For Sb2AsTe2 (C2/m), we look for the share of Te replaced by Se at which the lattice parameter b comes to 4.1233 Å, within 0.0060 Å. Each run is a calculation with rev-vdW-DF2 in VASP. Calculations are available only at the following settings: 0, 25, 50, 75 and 100 %.

A first run at 0 % yields 4.2069 Å. Since the first run already sat at one end of the range of settings and its value was too high, the remaining candidates all lie on one side of it. Of these, 25 % comes next, and it gives 4.1622 Å. A straight line through the last two runs reaches the target at about 47 %. The nearest available setting is 50 %, which gives 4.1235 Å. This lies close enough to the target, and we stop here.